Let's find which strain along [010] under uniaxial stress brings the density of LuTaO4 (P2/c) to 9.72 g/cm³, within 0.01 g/cm³. The calculations use PBEsol in VASP 6.6.1. We can only run the calculation at a fixed set of settings, namely -1, 0, +1 and +2 %.

Our first setting is 0 %, and it gives 9.85 g/cm³.
The value so far is too high. We know that stretching a crystal usually lowers its density, so the next setting should lie on the side that corrects this. That points to +2 %, which gives 9.73 g/cm³.
Since this is within the tolerance of the target value, there is no need for another run.